The question here is which biaxial strain in the (001) plane brings the volume per atom of CoNiPdPt (Pm) to 12.896 Å³ within 0.004 Å³. It is answered with EAM calculations in LAMMPS. At settings other than -1, -0.5, 0, +0.5 and +1 %, no runs could be done.

The first run, at -0.5 %, gives 12.835 Å³. Up to this point the value was too low. It is known that stretching a crystal usually gives it more volume, so the search moved to 0 % and obtained 12.862 Å³. A linear estimate from the last two runs puts the target at about +0.63 %, so the next run is at +0.5 %, the nearest setting available. It gives 12.885 Å³. The value approached the target but did not reach it, so +1 % is tried next and gives 12.905 Å³. The search ended without a match. Between the adjacent settings +0.5 % and +1 % the result passes 12.896 Å³, but neither setting is within the tolerance. The best is +1 %, with 12.905 Å³, and a straight line between the two points reaches the target at about +0.78 %.